In-plane stress of La2CoO4 (I4/mmm) as a function of biaxial strain in the (110) plane

Task: find the biaxial strain in the (110) plane at which the in-plane stress of La2CoO4 (I4/mmm) reaches 4.1 GPa, within 0.4 GPa. Calculations with MACE-MPA-0 in MACE. Runs are available only at -2, -1, +1 and +2 %.

The first calculation, at +1 %, gives 2.0 GPa.

The result is too low, and more stretching needs more tensile stress. That points to +2 %, which was run next and gives 4.0 GPa. The result is close enough to 4.1 GPa. Search ends.